The aim is to find the biaxial strain in the (11-20) plane at which the density of CrN (WC type) comes to 6.89 g/cm³, within 0.02 g/cm³. Calculations with PET-OMAD-S in UPET are used for this. Runs can be carried out at the following settings only: -2.4, -1.2, 0, +1.2 and +2.4 %.

A first run is made at 0 %. It gives 7.01 g/cm³. The value obtained is too high. Physically, stretching a crystal usually lowers its density. The search accordingly proceeds to +2.4 %, with a result of 6.78 g/cm³. The last two runs, joined by a straight line, point to about +1.3 %. At +1.2 %, the nearest setting available, the result is 6.90 g/cm³. Since this is within the tolerance, the search is closed, having taken three runs in total.

The runs described above are tabulated here in chronological order.

| strain (%) | density (g/cm³) |
|---|---|
| 0 | 7.01 |
| 2.4 | 6.78 |
| 1.2 | 6.90 |